Finding the strain along [001] under uniaxial stress that gives AlInP2 (P-4m2) a target band gap

Which strain along [001] under uniaxial stress gives AlInP2 (P-4m2) a band gap of 2.195 eV, to within 0.006 eV? Runs with G0W0@PBE in ABINIT settle the question. All calculations use geometries relaxed beforehand with PBEsol. You can run the calculation only at 0, +1, +2 and +3 %.

At 0 %, the first calculation yields 2.236 eV. The first value is too high, and the setting behind it already lies at the edge of the range. The remaining candidates all lie on one side, and +1 % comes next. It yields 2.192 eV.

With this result the search is complete. Exactly 2.195 eV corresponds to about +0.93 %, interpolated between the runs.